Which of 10 single layers that contain iodine has a minimum direct gap of 1.57 eV, within 0.09 eV? Calculations with PBE+D3(BJ) in GPAW are run for one candidate at a time.

The mean nearest-neighbour distance of every candidate is known from earlier calculations. The following table collects these values.

```
candidate  mean nearest-neighbour distance (Å)
SrIF                                    2.8138
Bi2I5Br                                 3.0218
BiI3                                    3.0977
Ga2Te2ICl                               2.4770
AsI3                                    2.8715
ZrTiI2N2                                2.3378
Bi2PICl2                                2.7434
SbI3                                    3.0354
CdGeI6                                  2.8066
HgI2                                    2.8454
```

The choice among candidates rests on a trend seen earlier for single layers that contain iodine. There, a larger minimum direct gap mostly accompanies a larger mean nearest-neighbour distance.

The first candidate is SrIF. Its minimum direct gap comes out as 4.67 eV.

Too high a value calls for a smaller mean nearest-neighbour distance. The candidate ZrTiI2N2, with 2.3378 Å, is calculated next and gives 0.53 eV.

The last two results define a straight line that meets the target at a mean nearest-neighbour distance near 2.4574 Å. The candidate Ga2Te2ICl, with 2.4770 Å, comes closest. The calculation gives 1.84 eV.

The search ends without a match. The results so far and the rule that guided the search put the mean nearest-neighbour distance of the wanted crystal between 2.3378 Å and 2.4770 Å. None of the untried candidates falls in that range. The closest result was that of Ga2Te2ICl, at 1.84 eV.